The question here: at what biaxial strain in the (0001) plane does the density of NaCoO2 (R-3m) reach 5.049 g/cm³, within 0.010 g/cm³? We answer it with PET-MAD-S 1.6+D3(BJ) calculations in UPET. Calculations can be done at -2, -1, 0, +1 and +2 % and at no other settings.

At 0 %, the first result is 5.167 g/cm³. So far the result is too high. We know that stretching a crystal usually lowers its density. That points us to +1 %, and this run gives 5.093 g/cm³. The last two runs, joined by a straight line, point to roughly +1.6 %. We take +2 %, the nearest option, which gives 5.021 g/cm³. So the search ends without a match. Between +1 % and +2 % the result crosses 5.049 g/cm³, yet both results miss the tolerance. We report +2 %, which gives 5.021 g/cm³, as the closest. A linear estimate puts the target at about +1.6 %.